### Films that contain selenium screened for a target ionisation energy

Calculations with r2SCAN (GPAW 26.7.0) were run on one candidate after the other to find which of 11 films that contain selenium has an ionisation energy of 5.42 eV, with a tolerance of 0.06 eV.

From earlier calculations, the mean nearest-neighbour distance is already known for every candidate. These values are collected below.

| candidate | crystal structure | film | mean nearest-neighbour distance (Å) |
|---|---|---|---|
| Cd2TeSe(100) | P4/nmm | 8.3 Å | 2.636 |
| CaSe(001) | rock salt | 5.9 Å | 2.921 |
| Cd2SeS(100) | Pmn2_1 | 8.4 Å | 2.520 |
| MgPbTeSe(11-20) | R3m | 4.3 Å | 2.682 |
| TlCuSe2(110) | I-42d | 4.1 Å | 2.404 |
| SrMgSe2(110) | P4/mmm | 14.8 Å | 2.836 |
| InAgSe2(11-20) | P3m1 | 8.6 Å | 2.562 |
| BaSe(001) | rock salt | 13.3 Å | 3.273 |
| HfTiSe4(010) | P2_1/m | 7.7 Å | 2.456 |
| Li2Se(110) | antifluorite | 12.8 Å | 2.555 |
| Cd3Se2S(100) | I-4m2 | 8.6 Å | 2.550 |

For films that contain selenium, earlier results indicate that the ionisation energy is mostly lower where the mean nearest-neighbour distance is larger. This relation was used to choose candidates.

For Cd3Se2S(100), the first candidate, the result is 6.03 eV.

As the value is above the target, SrMgSe2(110) is chosen next for its larger mean nearest-neighbour distance of 2.836 Å, and it gives 4.65 eV.

A linear estimate from the last two results places the target near a mean nearest-neighbour distance of 2.676 Å, so MgPbTeSe(11-20), at 2.682 Å the closest among those left, is calculated next. It yields 5.40 eV.

The search thus ends with this crystal, which meets the target within the tolerance.